Setting the volume per atom of GaBP2 (R3m) by biaxial strain in the (0001) plane

Calculations with PBE+D3(BJ) in VASP determine at which biaxial strain in the (0001) plane the volume per atom of GaBP2 (R3m) reaches 16.368 Å³, to within 0.040 Å³. Calculations are available only at 0, +1, +2 and +3 %.

The first run, at 0 %, gives 15.596 Å³. It is known that stretching a crystal usually gives it more volume. The value so far is too low, so the search continues with +1 %, which yields 15.858 Å³.

The linear estimate from the last two runs is about +2.9 %. The closest setting available is +3 %, which gives 16.390 Å³. The value falls within the tolerance, and no further runs are needed.